Setting the Poisson's ratio of BP (zinc blende) through the strain along [111] under uniaxial stress

This section finds the strain along [111] under uniaxial stress that gives BP (zinc blende) a Poisson's ratio of 0.130. The tolerance is 0.001. PBEsol calculations in Quantum ESPRESSO are used. The choice of setting is limited to -1, 0, +1 and +2 %.

The search begins at -1 %, which gives 0.140. The search started at an end of the range. That result is too high. The remaining settings all lie on one side. We run +1 % next and obtain 0.130. That is close enough to 0.130. No further runs are needed.